### Matching a target shear modulus among crystals that contain scandium

Which of 10 crystals that contain scandium had a shear modulus of 69.7 GPa, to within 4.0 GPa, was determined by calculating one candidate at a time with PET-OMat-S in UPET 0.3.1. The following table gives the formation energy of the candidates, as found in earlier calculations.

| candidate | formation energy (eV/atom) |
|---|---|
| ScAlN2 (P4/mmm) | -1.4422 |
| ScNbGa2 (P4/mmm) | -0.3980 |
| Sc5GaN6 (P-6m2) | -1.5702 |
| Sc2InN3 (Immm) | -1.1924 |
| Sc3AlGa4S12 (R3) | -1.0439 |
| ScAlSb2 (P3m1) | -0.2477 |
| ScZnCu (Cmcm) | -0.3106 |
| ScGa2N3 (P6_3mc) | -0.8574 |
| YScGa2N4 (Pm) | -0.9983 |
| ScAlIn2N4 (P2/c) | -0.5719 |

Among crystals that contain scandium, a higher formation energy had mostly gone with a lower shear modulus in earlier results, and the candidates were chosen accordingly.

The search started with Sc3AlGa4S12, for which the result was 17.4 GPa. A result that low called for a lower formation energy. The next candidate, Sc5GaN6, with a formation energy of -1.5702 eV/atom, gave 70.3 GPa. The result matched the target of 69.7 GPa within the tolerance, so this crystal was the one sought.